AlGaSbAs (R3m): finding the pressure that gives a target mean nearest-neighbour distance

The question addressed by these PBE calculations in VASP is at which pressure the mean nearest-neighbour distance of AlGaSbAs (R3m) equals 2.501 Å, within a tolerance of 0.002 Å. Only the settings 0, 1, 2 and 3 GPa were available for the runs.

At 0 GPa, the first calculation gives a value of 2.543 Å. At this point the result is too high. It is known that pressure usually brings the atoms closer together. This points the search toward 1 GPa, where the value is 2.528 Å. From the last two runs, a linear estimate puts the target at about 2.8 GPa. The closest setting available is 3 GPa, and there the result is 2.502 Å. That value is close enough to the target of 2.501 Å, and no further runs are needed.